### Finding the share of Ca replaced by Sr at which Ca3AsBr3 (Pm-3m) reaches a given transverse speed of sound

For Ca3AsBr3 (Pm-3m), the share of Ca replaced by Sr is sought at which the transverse speed of sound comes to 2.607 km/s within 0.020 km/s. The runs use PBEsol in CP2K. Calculations are available only at the following settings: 0, 33.3, 66.7 and 100 %.

At 100 %, the first run yields 2.220 km/s. A value that is too low at an extreme setting leaves one direction open. The search moves to 66.7 %, which gives 2.322 km/s. The change was in the right direction but too small. Going on to 0 % gives 2.607 km/s. The value falls inside the tolerance around the target, 2.607 km/s, and the search ends.